## Screening crystals that contain gallium by volume per atom

Which of 10 crystals that contain gallium has a volume per atom of 10.589 Å³, within 0.500 Å³? The volume per atom is calculated with rSCAN in VASP 6.6.1, one candidate at a time.

For every candidate the mean atomic mass is known in advance:

```
candidate     structure  mean atomic mass (u)
GaAlN2           Pmn2_1                  31.2
AlGaBiN            Pmm2                  79.9
GaIn2N3            P3m1                  56.9
Li2AlGaO4          C2/m                  21.8
Mg2Sc2GaInC4      I-42m                  37.1
MgScGaC2          P-4m2                  32.6
GaAs           wurtzite                  72.3
LiGaTe2           I-42d                  83.0
GaInN2            P-4m2                  53.1
GaInBi2O6         P-6m2                  69.8
```

Among crystals that contain gallium, a higher mean atomic mass has mostly gone with a larger volume per atom in earlier results. The choice follows this trend. First: GaInN2. Result: 13.353 Å³. The result exceeds the target, so a crystal with a lower mean atomic mass follows. Mg2Sc2GaInC4, with 37.1 u, gives 15.274 Å³. The result of Mg2Sc2GaInC4 is further from the target, not closer. So more than the mean atomic mass is at work. The search goes on. Since the value is too high, Li2AlGaO4 is tried next for its lower mean atomic mass of 21.8 u. It gives 8.380 Å³. Linear estimate: a mean atomic mass of about 26.7 u. Nearest remaining candidate: GaAlN2, at 31.2 u. Result: 10.866 Å³. That matches 10.589 Å³ within the tolerance. The search stops after four runs.